**Na3LiZn2S4 (Imm2): strain along [100] under uniaxial stress needed for a given mean nearest-neighbour distance**

At which strain along [100] under uniaxial stress does Na3LiZn2S4 (Imm2) have a mean nearest-neighbour distance of 2.4725 Å? Tolerance 0.0006 Å. Runs use PBEsol in VASP. Settings are limited to 0, +0.8, +1.6 and +2.4 %. Other values cannot be run.

First run at 0 %: 2.4649 Å. +0.8 % is next, because stretching a crystal usually moves its atoms apart and the value so far is too low. It gives 2.4688 Å.

A line through the last two points hits the target near +1.56 %. Closest option is +1.6 %. Got 2.4727 Å. This is within the tolerance of the target. The search ends.